At which strain along [010] under uniaxial stress does the volume per atom of ScB7N8 (Cm) come to 9.475 Å³, within 0.009 Å³? PBE+D3(BJ) calculations in VASP 6.6.1 were used to find out. No runs could be made outside the settings 0, +1, +2 and +3 %.

Run one was done at 0 % and gave 9.410 Å³.

Because stretching a crystal usually gives it more volume, and because the value so far was too low, the search continued with +2 %. This run gave 9.527 Å³.

A straight-line estimate through the last two results gave roughly +1.1 %. Rounded to the nearest available setting, +1 %, this yielded 9.469 Å³.

The tolerance was met, and the search ended here.